**A crystal with a set minimum direct gap among crystals of three elements**

One at a time, 15 crystals of three elements are calculated with r2SCAN in VASP 6.6.1 until one reaches a minimum direct gap of 3.09 eV, within 0.10 eV. Structures come from a prior relaxation with PBE.

For guidance, the mean atomic mass of each candidate is given here.

\begin{tabular}{lrr}
\hline
candidate & structure & mean atomic mass (u) \\
\hline
Sn2SeS & Pmn2\_1 & 87.11 \\
Ge2Bi2Te5 & Cm & 133.47 \\
Ge2CO6 & C222 & 28.14 \\
MgZnO2 & Cmmm & 30.42 \\
HfGeO4 & P-42\_1m & 52.52 \\
Sc2AlN3 & Immm & 26.49 \\
SnSiO4 & P2 & 35.13 \\
Al2GaN3 & Cm & 27.62 \\
Mg3ZnO4 & Pm-3m & 25.29 \\
CsAgO & I4/mmm & 85.59 \\
KCO2 & Pbam & 20.78 \\
Ga4As3P & R3m & 66.83 \\
SiGe6O8 & P6\_3mc & 39.46 \\
ZrSiO4 & P2\_1 & 30.55 \\
RbCuTe & P4/nmm & 92.20 \\
\hline
\end{tabular}

Within crystals of three elements, earlier results indicate that the minimum direct gap is mostly smaller where the mean atomic mass is higher. This guides which candidate comes next.

The search starts with CsAgO, which gives 1.79 eV.

A lower mean atomic mass should raise the result, so HfGeO4 (52.52 u) follows and gives 2.89 eV.

The last two results, joined by a straight line, place the target at a mean atomic mass of about 46.51 u. SiGe6O8, at 39.46 u, is nearest and gives 3.11 eV.

The search ends here. This crystal meets the target of 3.09 eV.